Using PBE in GPAW, we search for the thickness of a film with (10-10) faces that brings the ionisation energy of AlAs (wurtzite) to 5.334 eV, accepting any result within 0.009 eV. The available settings are 3.5, 7, 10.5 and 14 Å, and any answer must come from this list.

The search begins at 3.5 Å, with a result of 5.621 eV. The first run already used the setting at the end of the range, and its value came out too high. Only settings on one side remain, so the next run used 10.5 Å, which gave 5.338 eV. This result is inside the tolerance, so the search is complete.